**Pressure as a control parameter for the density of GaN (zinc blende)**

Aim of this experiment: find the pressure that brings the density of GaN (zinc blende) to 6.21 g/cm³ (tolerance 0.02 g/cm³). Method: PBE, as implemented in the unnamed plane-wave code. No settings other than -2, -1, 0, 0.3, 0.7, 1.5, 3, 5, 7.5 and 10 GPa can be used for a run.

Run 1 is made at 0 GPa. Result: 5.91 g/cm³. Known from physics: pressure raises the density. With the current value too low, the search moves to 0.3 GPa and obtains 5.92 g/cm³. A straight line through the two latest points gives about 9.00 GPa. We run the nearest available setting, 10 GPa, and get 6.22 g/cm³. The result is within the tolerance, which completes the search. In total we made three runs.

All of the runs discussed so far are gathered below, in the order in which they were made.

<table>
<tr><th>pressure (GPa)</th><th>density (g/cm³)</th></tr>
<tr><td>0</td><td>5.91</td></tr>
<tr><td>0.3</td><td>5.92</td></tr>
<tr><td>10</td><td>6.22</td></tr>
</table>